Task: find the biaxial strain in the (001) plane at which PbO2 (rutile) has a density of 9.064 g/cm³, within 0.020 g/cm³. The runs use WC in GPAW. We can run the calculation at 0, +1, +2 and +3 % only.

The first run is at 0 %. It gives 9.383 g/cm³. So far the value is too high. Since stretching a crystal usually lowers its density, we move to +2 %. The result is 9.165 g/cm³.

A linear estimate from the last two runs gives about +2.9 %. The closest setting we can use is +3 %. The result is 9.051 g/cm³. The result is close enough to 9.064 g/cm³. The search ends after three runs.